The task: find the biaxial strain in the (010) plane at which TiCl2F2 (Cmmm) has a minimum direct gap of 1.18 eV, within 0.01 eV. We use rev-vdW-DF2 in VASP for each run. Keep the available settings in mind. They are -1, -0.5, 0, +0.5 and +1 %, and nothing in between.

Our first setting is 0 %. It gives 1.23 eV. We are above the target, but one run gives no direction. The second run, at -0.5 %, gives 1.20 eV.

The linear estimate from the last two runs is about -0.83 %. The nearest setting is -1 %. There we get 1.18 eV. Good, that is within the tolerance. No more runs are needed.